# Adjusting the biaxial strain in the (001) plane to obtain the required in-plane stress in KNi2Se2 (I4/mmm)

This section determines, by PBEsol calculations in the unnamed code, the biaxial strain in the (001) plane that brings the in-plane stress of KNi2Se2 (I4/mmm) to −1.47 GPa with a tolerance of 0.10 GPa. It should be borne in mind that the workflow permits runs at -2, -1, +1 and +2 % alone.

The first run, at −1 %, gives −0.68 GPa. It is known that more stretching needs more tensile stress. With the present value too high, the search therefore moves to −2 %, which returns −1.41 GPa. That lies within tolerance of the target of −1.47 GPa, and the search stops after two runs.